### A target change in volume per atom among indium-doped crystals

Using SevenNet-0 in SevenNet 0.13.0, we calculate the change in volume per atom of 15 indium-doped crystals one after the other until one of them comes within 0.1 % of 1.7 %.

For each candidate, the distance to the site's neighbours from earlier calculations is listed here.

\begin{tabular}{lrrr}
\hline
candidate & crystal structure & defect & mean distance to neighbours (Å) \\
\hline
AlN & wurtzite & In-doped, cell of 48 atoms & 2.1206 \\
Mg2SiGeO6 & R3 & In-doped, cell of 40 atoms & 2.1408 \\
Zn3SeS2 & R3 & In-doped, cell of 24 atoms & 2.5649 \\
MgCdS2 & R-3m & In-doped, cell of 28 atoms & 2.7321 \\
Al3GaO6 & R3 & In-doped, cell of 40 atoms & 2.1492 \\
Si7Ge & R3 & In-doped, cell of 32 atoms & 2.6627 \\
GaAl3N4 & Pmc2\_1 & In-doped, cell of 32 atoms & 2.1111 \\
Ge & P4\_32\_12 & In-doped, cell of 24 atoms & 2.9994 \\
ZnO & P4\_2/mnm & In-doped, cell of 32 atoms & 2.1246 \\
BaPdSiGe2 & I4mm & In-doped, cell of 25 atoms & 2.7995 \\
Sr3CrN3 & P6\_3/m & In-doped, cell of 28 atoms & 2.1622 \\
TaNbAl6 & C2/m & In-doped, cell of 48 atoms & 2.9047 \\
Si5Sn3 & R3m & In-doped, cell of 32 atoms & 2.6456 \\
Ga4SbAs3 & P3m1 & In-doped, cell of 32 atoms & 2.6782 \\
MgZnCd2O4 & Pm & In-doped, cell of 32 atoms & 2.1086 \\
\hline
\end{tabular}

In indium-doped crystals, as earlier results show, the change in volume per atom mostly decreases as the distance to the site's neighbours becomes larger. This served as our guide in the search.

1. The search begins with In-doped Mg2SiGeO6. Its change in volume per atom is 4.7 %.
2. Since the value is too high, the next choice is In-doped Ge, with a larger distance to the site's neighbours of 2.9994 Å. Its result is 1.2 %.
3. The next candidate is chosen with a straight line through the last two results, which meets the target at a distance to the site's neighbours of about 2.8767 Å. This is closest to In-doped TaNbAl6 (2.9047 Å), which gives 0.9 %.
4. In-doped TaNbAl6 did not behave as the rule of thumb predicts, so the distance to the site's neighbours is not all that counts. The search continues from here. To bring the value up, we take In-doped Ga4SbAs3, which has a smaller distance to the site's neighbours (2.6782 Å). This gives 1.6 %.

That matches the target of 1.7 %, and the search stops after four runs.